Finding the pressure that gives Zr2Fe2AsI (R3m) a target lattice parameter c

For Zr2Fe2AsI (R3m), we search for the pressure that gives a lattice parameter c of 20.375 Å within 0.020 Å, using PBE in GPAW 26.7.0. Runs exist only at the following settings: 0, 2.5, 5 and 10 GPa.

We start at 0 GPa and obtain 20.849 Å. The value so far is too high. Since pressure usually shortens the lattice parameters, the search moves to 2.5 GPa, which gives 20.717 Å.

Drawing a straight line through the last two results, we expect the target at about 9.0 GPa. The run at 10 GPa, the nearest option, yields 20.388 Å. The target, 20.375 Å, is reached within the tolerance, and the search stops.